The biaxial strain in the (110) plane at which ScVO4 (I4_1/amd) reaches a given mean nearest-neighbour distance

To find the biaxial strain in the (110) plane at which ScVO4 (I4_1/amd) has a mean nearest-neighbour distance of 1.8049 Å (within 0.0008 Å), calculations were run with MACE-MPA-0 using MACE. Within this data set, results can only be looked up at -3, -1.5, 0, +1.5 and +3 %.

The search starts at -3 %, where the result is 1.7971 Å. The current value is too low, and stretching a crystal usually moves its atoms apart. The search therefore moves to 0 %, which gives 1.8053 Å. This is within the tolerance, and the search ends after two runs. By interpolation between the runs, the setting that gives exactly 1.8049 Å is about -0.15 %.